### Young's modulus across crystals that contain gallium: locating a target value

The candidates are 13 crystals that contain gallium, and the target is a Young's modulus of 165.9 GPa, within 6.0 GPa. Calculations with SevenNet-l3i5 in SevenNet 0.13.0 treat them one at a time.

Earlier calculations provide the formation energy of all candidates, as summarized below.

```
candidate,structure,formation energy (eV/atom)
GaRu6Sn,P-6m2,0.101
AlGaIn3P5,Cm,-0.344
MgGaIn2,I-4m2,-0.018
Ga3In4As7,R3m,-0.261
YGa2InO6,R3,-2.140
Al5GaAs5P,P3m1,-0.246
YScGa4N6,Cm,-0.845
Al2GaInCu4O8,C2/m,-1.612
GaNi2Bi,Pmc2_1,-0.096
Cs2AlGaS4,C2,-1.216
ScGaSiGeO7,P1,-2.408
Ga2Pd3Sn2,Cm,-0.465
Y2GaN3,P3m1,-1.056
```

Among crystals that contain gallium, a higher formation energy mostly goes with a lower Young's modulus, according to earlier results. The search uses this trend to pick the next candidate. The search opens with Ga3In4As7, at 62.5 GPa. With the result below the target, the search moves to a lower formation energy and takes Al2GaInCu4O8 (-1.612 eV/atom), which gives 154.9 GPa. A value that is too low calls for a lower formation energy, so YGa2InO6, whose formation energy is -2.140 eV/atom, is calculated next, giving 162.0 GPa. This crystal meets the target of 165.9 GPa, so the search ends after three runs.